This search looked for a longitudinal speed of sound of 8.645 km/s, within 0.100 km/s, among 9 crystals of four elements. The longitudinal speed of sound was computed candidate by candidate with PBEsol in the unnamed plane-wave code.

The candidates and their known mean atomic masses are listed below.

| candidate | structure | mean atomic mass (u) |
|---|---|---|
| Ba2ZrRuO6 | Fm-3m | 56.29 |
| Sc3AlInN5 | Cm | 34.67 |
| GaInBiAs | R3m | 117.11 |
| Ti2Pt2SiGe | R3m | 97.77 |
| Be3CdSeS3 | R3m | 39.32 |
| Ba3Zr2HfO9 | P-3m1 | 61.13 |
| LuV4AgO12 | P-1 | 37.70 |
| SiGePb6O2 | P4/mmm | 137.59 |
| Hf2TiSiO8 | I-4m2 | 46.74 |

Among crystals of four elements, a higher mean atomic mass had mostly gone with a lower longitudinal speed of sound in earlier results. The search used this as a guide, within crystals of four elements only.

Candidate 1, LuV4AgO12, gave a longitudinal speed of sound of 3.913 km/s. Since the value fell short of the target, Sc3AlInN5 was chosen for its lower mean atomic mass of 34.67 u. Its result was 8.637 km/s. With this result inside the tolerance, the crystal was identified and no further candidates were examined. The search used two runs.